This page follows a search among 10 crystals that contain tin for a shear modulus of 47 GPa, within 3 GPa. Each candidate gets its own SevenNet-l3i5 calculation in SevenNet.

We start from the formation energy of each candidate, which earlier calculations provide. These values appear in the table below.

\begin{tabular}{lrr}
\hline
candidate & structure & formation energy (eV/atom) \\
\hline
HfSiGeSnO8 & Pmmm & -2.167 \\
Ba3ZrSn2O9 & P-3m1 & -2.552 \\
Fe2SnPb3 & Fmm2 & 0.267 \\
SnO2 & Fd-3m & -1.447 \\
GeSn & Pmma & 0.028 \\
Sn5SeS4 & C2/m & -0.412 \\
HfGe2SnO8 & P-1 & -2.050 \\
Cu5Ag7Sn3Sb & Pmm2 & 0.050 \\
Ba4ZrTiSn2O12 & I4/mmm & -2.679 \\
Sr2TaSnO6 & C2/m & -2.555 \\
\hline
\end{tabular}

For crystals that contain tin, earlier results link a higher formation energy to a lower shear modulus in most cases, and we pick candidates accordingly.

1. We start with GeSn, which gives 14 GPa.
2. This is too low, so we move to a crystal with a lower formation energy: Sn5SeS4, with -0.412 eV/atom. It gives 22 GPa.
3. Fitting a straight line to the last two results gives about -1.787 eV/atom for the formation energy. The closest candidate left is HfGe2SnO8 (-2.050 eV/atom), which yields 102 GPa.
4. Too high, so we pick SnO2, with a higher formation energy of -1.447 eV/atom, and get 48 GPa.

This is the crystal we look for, and no further candidates are needed.